## Pressure as a control on the volume per atom of LuNbSe2O2 (P-4m2)

Using LDA in VASP 6.6.1, we searched for the pressure giving a volume per atom of 17.394 Å³ for LuNbSe2O2 (P-4m2), to within 0.090 Å³. The search was limited to the settings for which runs were possible, namely 0, 2, 4 and 8 GPa.

The search began at 0 GPa, with a result of 18.370 Å³. 2 GPa came next and gave 17.815 Å³. It was chosen because the value had been too high and pressure lowers the volume per atom. From a straight line through the last two points, the target lay at about 3.5 GPa. The run at 4 GPa, the nearest setting, gave 17.372 Å³. The value was within the tolerance, which ended the search.